### Picking a candidate from crystals that contain germanium by shear modulus

Among 13 crystals that contain germanium, we want one whose shear modulus is 53.30 GPa, within 3.00 GPa. The shear modulus is calculated for each candidate in turn, with SevenNet-l3i5+D3(BJ) in SevenNet 0.13.0. From earlier calculations, the candidates have the following values of volume per atom:

\begin{tabular}{lr}
\hline
candidate & volume per atom (Å³) \\
\hline
Si3Ge2SnN8 (Pm) & 11.9 \\
HfGeO4 (P2/c) & 12.2 \\
SiGeSn2O8 (Cmmm) & 10.5 \\
Hf2GeSnO8 (Immm) & 11.8 \\
Mg2GeSnO6 (R3) & 10.5 \\
Ge2SeS3 (P3m1) & 19.9 \\
ZrHfGe2O8 (I-4m2) & 11.8 \\
CeCuGeH (P-3m1) & 15.4 \\
Si2GeSnO8 (P1) & 16.4 \\
SiGe2P3 (Cm) & 19.9 \\
GeSeS (P3m1) & 20.3 \\
Ge3Sn3N8 (Pm) & 14.6 \\
Mg4SiGe3N8 (P1) & 11.5 \\
\hline
\end{tabular}

Earlier results for crystals that contain germanium show that a larger volume per atom mostly goes with a lower shear modulus. We use that to guide the choice.

Our first run is on SiGe2P3, which gives 19.20 GPa.

Since the value is too low, we try Si2GeSnO8, which has a smaller volume per atom of 16.4 Å³. Result: 16.33 GPa.

The result for Si2GeSnO8 moved away from the target, against the rule of thumb, so volume per atom is clearly not the whole story. We carry on. We fell short, so the next pick has a smaller volume per atom. That is HfGeO4, with 12.2 Å³, giving 52.39 GPa.

The search is done, since this crystal is the match. Total: three runs.